Target: volume per atom of Al2In2P3N (Pmm2) equal to 20.08 Å³ (tolerance 0.03 Å³). Varied: strain along [010] under uniaxial stress. Method: r2SCAN, the unnamed code. Calculations are available only at -3, -1.5, 0, +1.5 and +3 %.

A first calculation at 0 % gives 19.96 Å³. +1.5 % is chosen next. The value so far is too low, and stretching a crystal usually gives it more volume. The run with +1.5 % gives 20.09 Å³.

That lies within the tolerance, so no further runs are made. An exact value of 20.08 Å³ corresponds, by interpolation, to about +1.38 %.